Finding the pressure that gives LuNbO4 (P-4m2) a chosen mean nearest-neighbour distance

We want to know at which pressure the mean nearest-neighbour distance of LuNbO4 (P-4m2) reaches 2.119 Å, within 0.001 Å. We answer this with MACE-MPA-0 calculations in MACE. Runs are available at 0, 4, 8, 12 and 16 GPa and at no other settings.

The search opens with a run at 16 GPa, which gives 2.127 Å. With the first run at a limit of the range and its value too high, the remaining choices all lie on one side. The run at 8 GPa yields 2.113 Å.

Fitting a straight line through the last two runs, we expect the target near 11.4 GPa. The closest setting available is 12 GPa, and there the result is 2.119 Å. This is within the tolerance, so the search is complete.